Search among 8 crystals of space group I4mm that contain germanium for a minimum optical phonon frequency of 93.19 cm⁻¹, within 2.00 cm⁻¹. Each candidate is calculated separately with HSE06, using the unnamed code.

Known in advance for every candidate: the mean atomic mass.

```
candidate  mean atomic mass (u)
BaIn2AuGe                 127.3
SrNiGe3                    72.8
SrAgGe3                    82.7
HfTi3Ge2                   77.9
Ti3TaGe2                   78.3
SrAuGe3                   100.5
ZrTi3Ge2                   63.3
SrRhGe3                    81.7
```

For crystals of space group I4mm that contain germanium, earlier results indicate that the minimum optical phonon frequency is mostly lower where the mean atomic mass is higher. The choice of candidates follows this trend.

For SrAgGe3, the first candidate, the calculated minimum optical phonon frequency is 70.02 cm⁻¹. Since the value is below the target, we move to a lower mean atomic mass and take ZrTi3Ge2, whose mean atomic mass is 63.3 u. The result is 117.87 cm⁻¹. The linear estimate from the last two results is a mean atomic mass of about 73.3 u. The closest remaining candidate is SrNiGe3, at 72.8 u, which gives 108.73 cm⁻¹. A straight line through the last two results puts the target at a mean atomic mass of about 89.0 u. Of the remaining candidates, SrRhGe3 comes nearest (81.7 u). It gives 103.68 cm⁻¹. The search ends without a match. From the results so far and the rule that guided the search, the wanted crystal should have a mean atomic mass between 81.7 u and 82.7 u, but none of the untried candidates falls in that interval. The closest result was that of SrRhGe3, at 103.68 cm⁻¹.